### Finding a crystal with a set minimum direct gap among films with (100) faces

Here the question was which of 13 films with (100) faces reaches a minimum direct gap of 1.5 eV, to within 0.1 eV. The candidates were done one after another with PBEsol in VASP. The table below lists the mean nearest-neighbour distance for each candidate, as known from earlier calculations.

| candidate | crystal structure | film | mean nearest-neighbour distance (Å) |
|---|---|---|---|
| SrHf2PbO6(100) | I-42m | 11.4 Å | 2.11 |
| InBAsP(100) | Pmn2_1 | 7.4 Å | 2.11 |
| La2Si3N4O3(100) | P-42_1m | 11.7 Å | 1.77 |
| MgSiN2(100) | Pna2_1 | 10.6 Å | 1.78 |
| Al2Ga2P3Cl3(100) | – | 10 Å, P at the surface | 2.35 |
| SnPbTeSe(100) | P4/nmm | 4.4 Å | 2.88 |
| CaTiO3(100) | Pnma | 10.9 Å | 1.95 |
| ZnCd2SeS2(100) | Imm2 | 8.1 Å | 2.37 |
| Mg2CdO3(100) | C2/m | 6.6 Å | 2.12 |
| LaCuTeO(100) | P4/nmm | 8.3 Å | 2.39 |
| Zr2Hf3O10(100) | – | 9 Å, Zr at the surface | 2.05 |
| MgZnHg3Te5(100) | Imm2 | 6.8 Å | 2.72 |
| GaAl3N4(100) | Pmn2_1 | 7.8 Å | 1.85 |

The choice is guided by earlier results for films with (100) faces: in those, a larger mean nearest-neighbour distance mostly came with a smaller minimum direct gap.

For the first run I took Zr2Hf3O10(100), and the result is 3.0 eV. This is more than the target, which points toward a larger mean nearest-neighbour distance. MgZnHg3Te5(100), with 2.72 Å, gives 1.0 eV. Too low, so the next choice is a crystal whose mean nearest-neighbour distance is smaller. That is LaCuTeO(100), at 2.39 Å, and it comes out at 1.3 eV. From a linear estimate based on the last two results, a mean nearest-neighbour distance of about 2.17 Å is needed. Among the remaining crystals Mg2CdO3(100), at 2.12 Å, is nearest to that. It gives 1.9 eV. A linear estimate from the last two runs gives a mean nearest-neighbour distance of roughly 2.30 Å. The nearest crystal still available is Al2Ga2P3Cl3(100) (2.35 Å), with a result of 1.5 eV. That is close enough to 1.5 eV, so the search stops with this crystal.